Crystals of space group P4/mmm: search for a set density of states near the Fermi level

Which of 10 crystals of space group P4/mmm had a density of states near the Fermi level of 0.9 states/eV per atom, to within 0.1 states/eV per atom, was determined by calculating one candidate at a time with PBE in PySCF.

The candidates and their known values of mean atomic mass were as follows.

```
candidate  mean atomic mass (u)
PrLuSn6                     129
TaNbRu2                     119
GaAuTeSe                    118
ReMoO6                       47
TaRu                        141
Ca2NbFeO6                    32
TiNbC2                       41
GaCuTeSe                     85
FeCu3                        62
GaAgTeSe                     96
```

Earlier results for crystals of space group P4/mmm had shown that those with a higher mean atomic mass mostly had a higher density of states near the Fermi level. This guided the choice of candidates.

The first candidate was GaAgTeSe, with a density of states near the Fermi level of 0.4 states/eV per atom. Since the value was below the target, the search moved to a higher mean atomic mass with PrLuSn6, at 129 u, which gave 0.6 states/eV per atom. The value lay below the target. TaRu, with a higher mean atomic mass of 141 u, was calculated next and gave 1.0 states/eV per atom. This crystal was the one sought, and no further candidates were examined.